# Locating the pressure at which TiAl3 (I4/mmm) reaches a target phonon-limited resistivity at 300 K

Calculations with r2SCAN in the unnamed code determine at which pressure the phonon-limited resistivity at 300 K of TiAl3 (I4/mmm) comes to 9.51 μΩ cm within 0.09 μΩ cm. The available settings are limited to 0, 3, 6 and 9 GPa.

The first run, at 9 GPa, gives 7.80 μΩ cm.

The result at the extreme setting lies below the target, which leaves settings on a single side. Of these, 3 GPa is the next to run, and it returns 8.83 μΩ cm.

A straight line through the last two runs reaches the target at about -1.0 GPa. The nearest available setting is 0 GPa, which gives 9.52 μΩ cm.

This lies within the tolerance of the target, and the search ends here.